Looking among crystals of three elements for one with the wanted maximum zone-centre phonon frequency without LO shift

Using SevenNet-0 in SevenNet, the maximum zone-centre phonon frequency without LO shift of 13 crystals of three elements is calculated one at a time until one comes to 374.35 cm⁻¹, within 30.00 cm⁻¹. The table below lists the volume per atom for each candidate, taken from earlier calculations.

| candidate | structure | volume per atom (Å³) |
|---|---|---|
| Pt6SiGe2 | P-62m | 15.62 |
| Co2SbAs | Cm | 15.48 |
| ScAlO3 | I4/mcm | 9.73 |
| Fe4CoNi3 | I4/mmm | 11.30 |
| ThCo2H2 | P6/mmm | 11.67 |
| Nb6GaPb | Pm-3 | 18.46 |
| BeMoO4 | I-4 | 20.41 |
| TaNbC2 | C2/m | 11.35 |
| GaFe6Sn | P4/mmm | 13.03 |
| Zn5HgTe6 | Cm | 30.61 |
| Ta2NbC3 | Immm | 11.32 |
| KSbO2 | R-3m | 16.97 |
| CrPdSb2 | P-3m1 | 20.98 |

The choice was guided by earlier results for crystals of three elements, where those with a larger volume per atom mostly had a lower maximum zone-centre phonon frequency without LO shift.

1. Starting with CrPdSb2, the result was 169.08 cm⁻¹.
2. Since the result is below the target, I moved to a smaller volume per atom and took KSbO2 (16.97 Å³), which gave 385.41 cm⁻¹.

Since that is close enough to 374.35 cm⁻¹, this crystal is the one the search was meant to find, and the search ends after two runs.